# Finding the number of layers that gives SnO (Pmn2_1) the band gap I want

The question is at which number of layers the band gap of SnO (Pmn2_1) reaches 1.66 eV, within 0.05 eV, and LDA calculations in Quantum ESPRESSO 7.5 are used to find it. The geometries used here come from an earlier relaxation with PBE+D3(BJ). Keep in mind that the available settings are limited to 1, 2, 3 and 4 layers.

At 4 layers, the first result is 1.49 eV. The first run used the setting at the very end of the range, and its result was too low, so the search continued with the settings on the only side left, beginning with 3 layers. It gave 1.63 eV. That falls within the tolerance, so no further runs are needed.